We run MACE with MACE-MPA-0 on Al3InCd2O8 (Cm) and change the biaxial strain in the (001) plane until the mean nearest-neighbour distance lands on 1.9782 Å, within 0.0004 Å. The settings we can actually compute are 0, +1.5, +3 and +4.5 %, and that is the full list.

We start at 0 % and get 1.9656 Å.

Right now we are too low. Here the physics helps: stretching a crystal usually moves its atoms apart. That points us to +3 %, which gives 1.9771 Å.

The value moves toward the target without reaching it. We step further to +4.5 % and get 1.9782 Å.

This one lands close enough to 1.9782 Å, inside the tolerance, and the search ends.